## Finding the biaxial strain in the (010) plane at which HfTiGe2O8 (C2/m) reaches a target strain normal to the plane

We look for the biaxial strain in the (010) plane that brings the strain normal to the plane of HfTiGe2O8 (C2/m) to -0.66 % (tolerance 0.10 %), using r2SCAN in VASP. Runs are possible only at -2, -1, +1 and +2 %.

The first try uses -2 % and yields 1.36 %. The value so far is too high. Since a crystal that is stretched in a plane usually gets thinner across it, the next run uses +1 %. It gives -0.60 %. That is within the tolerance. The search ends after two runs.